We want to find, among 14 crystals with the cubic Laves structure, one whose lattice parameter a is 6.8323 Å to within 0.1000 Å. Each candidate is calculated in turn with WC in GPAW. The following table lists the mean atomic mass of all candidates, which is already available.

| candidate | mean atomic mass (u) |
|---|---|
| ZrIr2 | 159 |
| YAl2 | 48 |
| RbBi2 | 168 |
| SrIr2 | 157 |
| NaBi2 | 147 |
| CsBi2 | 184 |
| CaIr2 | 142 |
| LaIr2 | 174 |
| ZrMo2 | 94 |
| ZrCr2 | 65 |
| YIr2 | 158 |
| ZrCo2 | 70 |
| Au2Pb | 200 |
| YPt2 | 160 |

Among crystals with the cubic Laves structure, a higher mean atomic mass has mostly gone together with a larger lattice parameter a in earlier results. We use this to choose the next candidate.

The first candidate is CaIr2, and its lattice parameter a comes out as 7.5016 Å. That is too high, so a crystal with a lower mean atomic mass is next: ZrCo2, whose mean atomic mass is 70 u. It gives 6.8197 Å. This crystal therefore fulfils the search, which ends after two runs.